Finding a crystal with a chosen effective electron mass among crystals of four elements

Among 13 crystals of four elements, we are looking for one whose effective electron mass is 0.543 mₑ, to within 0.030 mₑ. Each candidate is calculated in turn with LDA in GPAW. Before these calculations, all structures were relaxed with PBEsol. Here are the values of band gap for the candidates, known from earlier calculations.

| candidate | structure | band gap (eV) |
|---|---|---|
| AlGa2BN4 | Pm | 3.05 |
| SiGeSn2O8 | Pm | 1.45 |
| Cs4ZrGeCl12 | R-3m | 2.41 |
| ScInSi2O7 | C2 | 3.45 |
| MgZn3Cd2O6 | R3 | 0.62 |
| LiAlCd2Te4 | I-42m | 1.43 |
| Sr2ZrHfO6 | Pmm2 | 3.44 |
| SiGeSn2O8 | Pmmm | 1.00 |
| Li2NbBiO6 | R3 | 1.53 |
| MgZnCd2Te4 | Cm | 0.90 |
| LuAlGa2O6 | Cm | 2.86 |
| Be3Cd3SeS5 | P3m1 | 1.47 |
| LiHgAs3O6 | R3 | 2.00 |

Among crystals of four elements, a larger band gap usually goes with a larger effective electron mass, according to earlier results. This helps us decide which candidate to try next.

Our first calculation is for LiAlCd2Te4, with a result of 0.132 mₑ.

The result is below the target. We therefore move to a larger band gap and try LuAlGa2O6 (2.86 eV), which gives 0.334 mₑ.

Too low. The next candidate should have a larger band gap, so we pick ScInSi2O7, with 3.45 eV, and get 0.528 mₑ.

This crystal matches the target of 0.543 mₑ, so the search ends after three runs.